**Selecting from crystals that contain oxygen by band gap**

Task: among 13 crystals that contain oxygen, identify one whose band gap is 3.426 eV to within 0.200 eV. The band gap is obtained with HSE06 calculations in VASP, one crystal at a time. Before these calculations, the structures were relaxed with PBEsol. Known values of mean atomic mass for the candidates:

<table>
<tr><th>candidate</th><th>mean atomic mass (u)</th></tr>
<tr><td>Cu4SO (P-43m)</td><td>50.4</td></tr>
<tr><td>ScAlCu2O4 (P2/m)</td><td>32.9</td></tr>
<tr><td>Sr2ScNbO6 (Pmm2)</td><td>40.9</td></tr>
<tr><td>CsOs2O6 (Fd-3m)</td><td>67.7</td></tr>
<tr><td>Y2SnPbO6 (R32)</td><td>60.0</td></tr>
<tr><td>LuVO4 (I4_1/amd)</td><td>48.3</td></tr>
<tr><td>BaHfFe2O6 (R3)</td><td>52.4</td></tr>
<tr><td>ZrSnO4 (Cmmm)</td><td>45.7</td></tr>
<tr><td>ZnGaTlO4 (R3m)</td><td>57.6</td></tr>
<tr><td>PtO (P4_2/mmc)</td><td>105.5</td></tr>
<tr><td>Li8TiO6 (R-3)</td><td>13.3</td></tr>
<tr><td>AlGaO3 (R3m)</td><td>28.9</td></tr>
<tr><td>ZrHfO4 (P-4m2)</td><td>55.6</td></tr>
</table>

We are guided by earlier results for crystals that contain oxygen: where the mean atomic mass is higher, the band gap is mostly smaller.

Candidate 1 is LuVO4, with a band gap of 4.452 eV. The value is too high. Moving to a higher mean atomic mass, Y2SnPbO6 (60.0 u) gives 2.158 eV. From the last two results, a straight line places the target at about 53.5 u in mean atomic mass. We take BaHfFe2O6 (52.4 u) and obtain 3.382 eV. We have found the crystal matching 3.426 eV, after three runs.